Let's find which biaxial strain in the (0001) plane brings the volume per atom of ScAl3O6 (P-3m1) to 9.34 Å³, within 0.02 Å³. The calculations use PBEsol in VASP. Runs exist for -3, -2, -1 and 0 %. Those are the only settings we can pick from.

The first run, at 0 %, gives 9.73 Å³. The current value is too high. It is known that stretching a crystal usually gives it more volume. Following that, the next setting is -2 %, with a result of 9.48 Å³. A linear estimate from the last two points puts the target near -3.1 %. So we go to -3 %, the closest available setting, and get 9.35 Å³. That is within the tolerance, so the search ends here, after three runs.